Searching crystals that contain carbon for a target bulk modulus

Calculations with LDA in SIESTA 5.4.2 are run on one candidate at a time to find which of 15 crystals that contain carbon has a bulk modulus of 177 GPa, within 10 GPa.

Values of the formation energy for all candidates, taken from earlier calculations, appear in the following table.

```
candidate        formation energy (eV/atom)
SiSnC2 (R3m)                           0.43
TaSiC2 (R3m)                           0.08
SiSnC2 (P-6m2)                         1.18
Hf3TaC4 (Pm-3m)                       -1.02
MgSnSeC (R3m)                          0.43
ZrWC2 (P4/mmm)                        -0.42
Ca3SeC (Pm-3m)                        -0.72
Ti4C3N (Pm-3m)                        -1.39
CuTeCN (P6_3mc)                        0.49
Zr2PC (P4/mmm)                        -0.99
ZrSiC2 (P-6m2)                         0.45
In2CN (R-3m)                           0.67
Zr3CN (R3c)                           -1.34
ZrTaC2 (P4/mmm)                       -0.86
V4CN3 (Cmmm)                          -1.37
```

The choice of candidates followed a trend seen in earlier results for crystals that contain carbon, where a higher formation energy mostly comes with a lower bulk modulus.

1. The first candidate is V4CN3, which gives 345 GPa.
2. That result is too high, so the next candidate is a crystal with a higher formation energy: TaSiC2, whose formation energy is 0.08 eV/atom. It gives 219 GPa.
3. Drawing a straight line through the two most recent results places the target near a formation energy of 0.56 eV/atom. The nearest remaining candidate is CuTeCN (0.49 eV/atom), which yields 47 GPa.
4. Since the value lies below the target, the search moves to a lower formation energy and takes SiSnC2 (R3m) (0.43 eV/atom), which yields 171 GPa.

That result matches the target of 177 GPa, so this crystal is the one that was sought.